Pressure needed to reach a target density in ZnSnSb2 (I-42d)

At which pressure does the density of ZnSnSb2 (I-42d) reach 5.9 g/cm³, within 0.1 g/cm³? This is answered here by calculations with MACE-MPA-0 in MACE. The runs were limited to 0, 1, 2 and 4 GPa, and any answer has to be chosen from among these settings.

Run one is made at 0 GPa. It gives 5.5 g/cm³. The value so far is too low. Since pressure raises the density, the next setting to try is 1 GPa, which gives 5.6 g/cm³. Drawing a straight line through the last two points gives about 4.0 GPa for the target. The nearest setting we can use is 4 GPa. It gives 5.9 g/cm³. Since this lies within the tolerance, the search is finished.